At which pressure does the lattice parameter b of SiPbC2 (Pmm2) come to 3.1415 Å, within 0.0010 Å? We settle this by calculations with rev-vdW-DF2 in VASP. Calculations are available only at the following settings: 0, 0.5, 1, 1.5 and 2 GPa.

The first run, at 0 GPa, gives 3.1530 Å. The value so far is too high. Since pressure usually shortens the lattice parameters, the next setting to try is 0.5 GPa, which gives 3.1470 Å.

Following a straight line through the previous two results leads to about 0.96 GPa, so the next run is at 1 GPa. It gives 3.1413 Å. That is close enough to the target of 3.1415 Å, and the search stops.

The table below lists every run described above, in the order in which it was carried out.

| pressure (GPa) | b (Å) |
|---|---|
| 0 | 3.1530 |
| 0.5 | 3.1470 |
| 1 | 3.1413 |